Which of 12 crystals of three elements has a mean nearest-neighbour distance of 2.33 Å? A deviation of up to 0.04 Å is accepted. The mean nearest-neighbour distance is computed with PET-OMat-S+D3(BJ) in UPET 0.3.1, for one crystal after another.

The table below gives the known mean atomic mass of each candidate.

```json
[
  {"candidate": "ScAlCl6", "structure": "R3", "mean atomic mass (u)": 36},
  {"candidate": "CuInS2", "structure": "P-4m2", "mean atomic mass (u)": 61},
  {"candidate": "B4SbP3", "structure": "P-43m", "mean atomic mass (u)": 32},
  {"candidate": "WSnO5", "structure": "I4mm", "mean atomic mass (u)": 55},
  {"candidate": "CsScCl4", "structure": "P4_2/nmc", "mean atomic mass (u)": 53},
  {"candidate": "Zr3Ge3N8", "structure": "Imm2", "mean atomic mass (u)": 43},
  {"candidate": "TaBiC2", "structure": "R3m", "mean atomic mass (u)": 103},
  {"candidate": "Sr2HfO4", "structure": "Pbam", "mean atomic mass (u)": 60},
  {"candidate": "AlBN2", "structure": "P-4m2", "mean atomic mass (u)": 16},
  {"candidate": "Sn3Se2S4", "structure": "P-1", "mean atomic mass (u)": 71},
  {"candidate": "ZrHfSe4", "structure": "P-4m2", "mean atomic mass (u)": 98},
  {"candidate": "VOF3", "structure": "P2_1/c", "mean atomic mass (u)": 25}
]
```

In earlier results for crystals of three elements, the mean atomic mass and the mean nearest-neighbour distance mostly rise together. Candidates with a higher mean atomic mass are therefore expected to have a larger mean nearest-neighbour distance. This guides the choice. Candidate one is VOF3. It yields 1.73 Å. This result is too low. The next candidate therefore has a higher mean atomic mass. It is Sn3Se2S4, with a mean atomic mass of 71 u. Its result is 2.61 Å. From the two latest results, a linear estimate puts the target at a mean atomic mass of 56 u. The next candidate is WSnO5, whose mean atomic mass is 55 u. The calculation gives 1.88 Å. Fitting a straight line to the last two results gives a mean atomic mass of about 65 u. Of the candidates left, CuInS2 is closest, with 61 u. It yields 2.34 Å. The target of 2.33 Å is met by this crystal. The search stops after four runs.